The strain along [001] under uniaxial stress at which Mg3BN3 (P4/mmm) attains a given mean nearest-neighbour distance

Calculations with MS1 in VASP serve to find the strain along [001] under uniaxial stress at which the mean nearest-neighbour distance of Mg3BN3 (P4/mmm) equals 1.756 Å within 0.001 Å. No settings other than 0, +0.5, +1 and +1.5 % were accessible to the calculations.

The initial run at +1.5 % yields 1.765 Å. The value so far is too high. Since stretching a crystal usually moves its atoms apart, the next setting is +1 %, which gives 1.761 Å.

A straight line through the last two runs reaches the target at about +0.38 %. The nearest available setting, +0.5 %, gives 1.757 Å. This is close enough to the target, and three runs suffice.